This search fixes the biaxial strain in the (0001) plane for which NaCNO (R3m) reaches a mean nearest-neighbour distance of 1.5060 Å, give or take 0.0005 Å. Calculations: r2SCAN, GPAW. The only settings we can calculate are -1.2, 0, +1.2 and +2.4 %.

We begin with 0 %, which yields 1.5032 Å.

We know that stretching a crystal usually moves its atoms apart. With the value too low, the next setting is +1.2 %, and it returns 1.5063 Å.

That is within the tolerance. The search takes two runs in total.